It is asked which of 12 crystals that contain cadmium has a band gap of 1.2 eV, within 0.1 eV. The band gap is calculated with PBEsol0 in VASP 6.6.1 for one candidate at a time. Prior to these calculations, the structures had been relaxed with PBEsol.

For all candidates the mean atomic mass is known in advance. The values are given in the following table.

| candidate | mean atomic mass (u) |
|---|---|
| CdAg2GeSe4 (I-4) | 89.58 |
| ZnCdSeS (R3m) | 72.21 |
| VCdBiO6 (P-1) | 52.04 |
| ZnCdTe2 (P-4m2) | 108.25 |
| TaVCdO6 (P-1) | 48.92 |
| HgCdSe2 (P-4m2) | 117.74 |
| CdHgO2 (P3m1) | 86.25 |
| MnCdSe2 (Cm) | 81.32 |
| Cd5Te4S (R3m) | 110.45 |
| Cd2GeSnO6 (R3) | 51.22 |
| CdZnS2 (P-4m2) | 60.48 |
| BeCdSeS (R3m) | 58.11 |

Among crystals that contain cadmium, earlier results indicate that the band gap is mostly smaller where the mean atomic mass is higher. The candidates are selected with this in mind.

1. A value of 2.8 eV results for ZnCdSeS, the first candidate.
2. Since the value exceeds the target, a candidate with a higher mean atomic mass is chosen, namely ZnCdTe2 (108.25 u). The calculation yields 2.3 eV.
3. This result is too high, so a crystal with a higher mean atomic mass is taken next: HgCdSe2, with a mean atomic mass of 117.74 u. It gives 1.2 eV.

With this, the crystal that was sought has been found.